You vary the biaxial strain in the (100) plane for ZnCdHg2S4 (Amm2) until its density comes to 6.019 g/cm³ within 0.010 g/cm³. The calculations run in VASP with PBEsol. You can run the calculation only at 0, +1.5, +3 and +4.5 %.

A first calculation at 0 % gives 6.211 g/cm³. The current value is too high. From physics we know that stretching a crystal usually lowers its density, so +1.5 % is the sensible next choice. It yields 6.119 g/cm³. The last two runs, joined by a straight line, suggest about +3.1 %. The closest available choice is +3 %, and it yields 6.025 g/cm³. With this result the search is complete.